## Biaxial strain in the (11-20) plane and the mean nearest-neighbour distance of TiTa2C3 (P-3m1)

Calculations with PBE in SIESTA were used to find at which biaxial strain in the (11-20) plane the mean nearest-neighbour distance of TiTa2C3 (P-3m1) came to 2.178 Å, within 0.003 Å. Runs were possible only at -2.25, -1.5, -0.75 and 0 %.

The starting point was 0 %, where the value came out as 2.214 Å. At this point the result was too high. It is known that stretching a crystal usually moves its atoms apart, so the search moved to -1.5 %. This gave 2.179 Å. Since this lay within the tolerance, the search was complete.